## Finding the share of In replaced by Al that gives GaInAs2 (P-4m2) a chosen bulk modulus

At what share of In replaced by Al does GaInAs2 (P-4m2) reach a bulk modulus of 67.76 GPa, to within 0.50 GPa? Calculations with PBEsol in the unnamed plane-wave code answer this. Only the settings 0, 33.3, 66.7 and 100 % are available for runs.

The first run, at 33.3 %, gives 64.51 GPa. Too low, then, and with one run there is no telling which direction helps. A run at 100 % follows and yields 70.77 GPa. Drawing a straight line through the last two results puts the target at roughly 68 %. We therefore run at 66.7 %, the closest setting available, and get 67.56 GPa. That is within the tolerance, and the search is complete.